Finding a desired refractive index at 589 nm with excitons among crystals that contain hafnium

Target: a refractive index at 589 nm with excitons of 2.10, within 0.02. Candidates: 12 crystals that contain hafnium. Method: HSE06+BSE in VASP 6.6.1, one candidate per run. The structures come from an earlier relaxation with HSE06.

The table lists the mean atomic mass of each candidate, which is already known.

```
candidate,mean atomic mass (u)
Ba3Zr2HfO9 (P-3m1),61.1
SrHf2PbO6 (Imm2),74.8
Hf2CN4 (P-3m1),60.7
SrHfO3 (R-3c),62.8
HfO2 (rutile),70.2
MgHfO3 (R-3),50.2
Hf2SiSnO8 (Immm),52.6
HfGeO4 (I4_1/amd),52.5
HfO2 (Pca2_1),70.2
Hf2SiGeO8 (P2/c),48.8
ZrHfSiGeO8 (I-4m2),41.5
BaHf2PbO6 (Imm2),79.8
```

For crystals that contain hafnium, mean atomic mass and refractive index at 589 nm with excitons mostly rise together in earlier results. A higher mean atomic mass therefore suggests a higher refractive index at 589 nm with excitons.

For SrHfO3, the first candidate, the refractive index at 589 nm with excitons is 2.06. Since the value is too low, we try HfO2 (rutile). Its mean atomic mass of 70.2 u is higher. The result is 2.09. It meets the target within the tolerance. The search ends after two runs.